Target maximum zone-centre phonon frequency without LO shift among crystals that contain indium

This record asks which of 14 crystals that contain indium has a maximum zone-centre phonon frequency without LO shift of 193.71 cm⁻¹, to within 20.00 cm⁻¹. The maximum zone-centre phonon frequency without LO shift is calculated for one candidate at a time with PET-OMat-S+D3(BJ) in UPET 0.3.1. For reference, the mean atomic mass of every candidate is given below.

```
candidate           mean atomic mass (u)
InSb3Te3Se3 (Pm)                  109.98
ScAlIn2N4 (R3m)                    44.70
AlIn2Sb3 (Imm2)                   103.65
In4BSb3As2 (Cm)                    98.52
In3AsP2 (P3m1)                     80.22
AlIn2As2P (I-4m2)                  72.91
AlInP2 (R3m)                       50.94
In2Si2O7 (C2/m)                    36.16
Ga5InSb6 (P3m1)                    99.50
YGa2InN4 (Pmm2)                    49.90
Ga5InSb3As3 (P3m1)                 87.79
In6Te3Se2S (Cm)                   105.14
GaInSeS (P-6m2)                    73.89
LiInS2 (I-42d)                     46.47
```

Earlier work on crystals that contain indium suggests that their mean atomic masses and maximum zone-centre phonon frequencies without LO shift mostly move in opposite directions, a higher mean atomic mass going with a lower maximum zone-centre phonon frequency without LO shift. That guided the selection here.

The search begins with ScAlIn2N4, whose maximum zone-centre phonon frequency without LO shift comes out at 647.83 cm⁻¹. The value is above the target, so Ga5InSb3As3 is chosen for its higher mean atomic mass of 87.79 u. Its result is 254.14 cm⁻¹. Draw a straight line through the last two results. It reaches the target near a mean atomic mass of 94.40 u. The closest remaining candidate is In4BSb3As2 (98.52 u), and it gives 552.08 cm⁻¹. In4BSb3As2 did not follow the expected tendency and moved away from the target, so mean atomic mass is only a partial guide. Further candidates follow. With the result too high, the next choice is InSb3Te3Se3, which has a higher mean atomic mass (109.98 u). The calculation gives 184.46 cm⁻¹. The search ends with this crystal, whose result is within the tolerance.